Exercise: which of 13 crystals that contain sodium has a bulk modulus of 147 GPa, within 5 GPa? The bulk modulus is calculated with MACE-MPA-0 in MACE, one candidate at a time.

From earlier calculations, each candidate has a known formation energy. The table gives them.

```json
[
  {"candidate": "Na2SnBiAsS6", "structure": "P3", "formation energy (eV/atom)": -0.552},
  {"candidate": "BaNaNbSnO6", "structure": "F-43m", "formation energy (eV/atom)": -2.446},
  {"candidate": "NaSbO2", "structure": "C2/c", "formation energy (eV/atom)": -1.655},
  {"candidate": "NaAlH4", "structure": "I-4m2", "formation energy (eV/atom)": -0.140},
  {"candidate": "NaLiTa2O6", "structure": "Cmmm", "formation energy (eV/atom)": -2.793},
  {"candidate": "Na2Pt4Se3S3", "structure": "Cm", "formation energy (eV/atom)": -0.593},
  {"candidate": "NaScTa2O6", "structure": "Fm-3m", "formation energy (eV/atom)": -2.638},
  {"candidate": "NaSr6LiIr2O12", "structure": "R32", "formation energy (eV/atom)": -2.254},
  {"candidate": "Na2MnCoAs2", "structure": "P-4m2", "formation energy (eV/atom)": -0.372},
  {"candidate": "Na3TaS4", "structure": "P-43m", "formation energy (eV/atom)": -1.081},
  {"candidate": "CsNa2Sb", "structure": "Heusler", "formation energy (eV/atom)": -0.369},
  {"candidate": "Na3SbO4", "structure": "P-43n", "formation energy (eV/atom)": -1.689},
  {"candidate": "KNaSb2O6", "structure": "R3", "formation energy (eV/atom)": -1.778}
]
```

Earlier results for crystals that contain sodium show that those with a higher formation energy mostly have a lower bulk modulus. We use this to choose the next candidate.

1. The search begins with Na2SnBiAsS6, which gives 27 GPa.
2. Too low. We move to a lower formation energy and choose BaNaNbSnO6 (-2.446 eV/atom). This gives 146 GPa.

This crystal is the one we were looking for.